Choosing the biaxial strain in the (0001) plane that gives GaAlP2 (R3m) a wanted volume per atom

We want the biaxial strain in the (0001) plane at which GaAlP2 (R3m) has a volume per atom of 21.3 Å³, give or take 0.1 Å³. To find it we run r2SCAN+D4 calculations with the unnamed plane-wave code. What we have to work with is a fixed set of settings, namely 0, +1.2, +2.4 and +3.6 %.

The first run is at +2.4 %, and it comes out at 21.0 Å³. The value so far is too low, and since stretching a crystal usually gives it more volume, the next setting to try is +3.6 %, which gives 21.3 Å³. So we have hit the target of 21.3 Å³ within the tolerance, and it took two runs in total.